# Screening crystals of four elements for a target isotopically pure lattice thermal conductivity at 300 K

Among 14 crystals of four elements, I am looking for one with an isotopically pure lattice thermal conductivity at 300 K of 9.2 W/(m K), within 1.0 W/(m K). I calculate the isotopically pure lattice thermal conductivity at 300 K one candidate at a time with PET-OMat-S+D3(BJ) in UPET 0.3.1. Before choosing, I collected the Debye temperature of each candidate from earlier calculations, as shown in the following table.

| candidate | elastic Debye temperature (K) |
|---|---|
| AlGa2P2N (Cm) | 499.8 |
| Zn2BeSe2S (Imm2) | 338.7 |
| AlGa2AsP2 (Cm) | 404.9 |
| Al2InAsP2 (I-4m2) | 371.5 |
| LiGeBSe4 (I-4) | 229.3 |
| Ga4In2Sb3As3 (P3m1) | 247.7 |
| AlAgHg2Te4 (I-42m) | 151.2 |
| GaInBP3 (P3m1) | 329.0 |
| MgCu2GeTe4 (I-42m) | 198.9 |
| Zn3HgSeS3 (R3m) | 258.6 |
| Al2BAsP2 (I-4m2) | 519.5 |
| Al2InAsP2 (Imm2) | 374.8 |
| Al4Sb2AsP (I-42m) | 341.6 |
| MgZn2Te2Se (I-4m2) | 213.9 |

Earlier results for crystals of four elements show that those with a higher Debye temperature mostly have a higher isotopically pure lattice thermal conductivity at 300 K, and I used this to guide my choice. First I calculated MgZn2Te2Se, and the isotopically pure lattice thermal conductivity at 300 K is 7.3 W/(m K). Since the result is too low, I moved to LiGeBSe4, whose Debye temperature is higher at 229.3 K. The result is 4.6 W/(m K). Against the rule of thumb, LiGeBSe4 took the result further from the target. The Debye temperature is clearly not the only factor, and the search goes on. Since the result is too low, I moved to Zn3HgSeS3, whose Debye temperature is higher at 258.6 K. The result is 3.5 W/(m K). The rule of thumb failed for Zn3HgSeS3, whose result moved away from the target. The Debye temperature alone does not settle it, so the search continues. Since the result is too low, I moved to GaInBP3, whose Debye temperature is higher at 329.0 K. The result is 9.1 W/(m K). This is the crystal I was looking for, so the search ends after four runs.